**Adjusting strain along [100] under uniaxial stress to reach a target volume per atom for TiTa (Cmmm)**

Which strain along [100] under uniaxial stress gives TiTa (Cmmm) a volume per atom of 17.613 Å³, within 0.005 Å³? Each run is a CHGNet 0.3.0 calculation in the chgnet package. Runs are limited to -2.4, -1.2, 0, +1.2 and +2.4 %.

At 0 % the calculation gives 17.637 Å³. Current value: too high. It is known that stretching a crystal usually gives it more volume. This points to -2.4 % as the next setting, and it gives 17.587 Å³. The last two points put the target near -1.2 % on a straight line. Run at -1.2 %, the nearest available, gives 17.613 Å³. This meets the target within the tolerance, and no further runs are needed.